Which of 8 iron-doped crystals has a maximum gap near the Fermi level of 1.061 eV, to within 0.040 eV? To answer this, the maximum gap near the Fermi level is calculated for individual candidates in turn, using PBEsol in GPAW.

For each candidate, the distance to the site's neighbours is already known from previous calculations and is listed below.

| candidate | crystal structure | defect | mean distance to neighbours (Å) |
|---|---|---|---|
| Cs2PtH6 | Fm-3m | Fe-doped, cell of 36 atoms | 1.60 |
| KMnF3 | cubic perovskite | Fe-doped, cell of 40 atoms | 2.06 |
| CdTe | zinc blende | Fe-doped, cell of 32 atoms | 2.60 |
| GeO2 | P4_2/mnm | Fe-doped, cell of 24 atoms | 1.88 |
| GaSe | – | Fe-doped, sheet, cell of 36 atoms | 2.35 |
| MnF2 | P4_2/mnm | Fe-doped, cell of 24 atoms | 2.08 |
| Cd4SeS3 | P-43m | Fe-doped, cell of 32 atoms | 2.34 |
| MoS2 | – | Fe-doped, sheet, cell of 36 atoms | 2.27 |

Earlier results for iron-doped crystals show that those with a larger distance to the site's neighbours mostly have a smaller maximum gap near the Fermi level. This guides the choice of the next candidate.

1. A first calculation, for Fe-doped GaSe, gives 0.604 eV.
2. Since the result falls short of the target, the next candidate should have a smaller distance to the site's neighbours. This is Fe-doped KMnF3 (2.06 Å), which gives 1.397 eV.
3. A straight line through the last two results puts the target at a distance to the site's neighbours of about 2.18 Å. Of the remaining candidates, Fe-doped MoS2 comes nearest (2.27 Å), and it gives 0.682 eV.
4. Using a linear estimate from the last two results, the target corresponds to a distance to the site's neighbours of about 2.16 Å. Fe-doped MnF2 is closest with 2.08 Å, and its calculation yields 1.165 eV.

Outcome: the target of 1.061 eV was not reached. Taken together with the guiding rule, the results so far place the wanted distance to the site's neighbours between 2.08 Å and 2.27 Å. No candidate not yet tried has a value in that interval, and the search has accordingly been stopped. The closest value obtained was 1.165 eV, for Fe-doped MnF2.